In this example, runs with PBE+D4 in CP2K are made at different settings of pressure until the band gap of Ga2BP3 (Imm2) lies within 0.01 eV of 0.66 eV. The structures were not relaxed with the method used here but were obtained earlier with r2SCAN. Only the settings 0, 5, 10 and 20 GPa can be computed.

A first calculation at 0 GPa gives 0.82 eV. An extreme setting was used first, and the value it produced is above the target. Because no setting lies further out, the search proceeds inward to 5 GPa, which gives 0.74 eV. A linear estimate gives about 10.0 GPa. The next run uses the nearest available setting, 10 GPa, and yields 0.67 eV. This meets the target of 0.66 eV within the tolerance. The search is complete.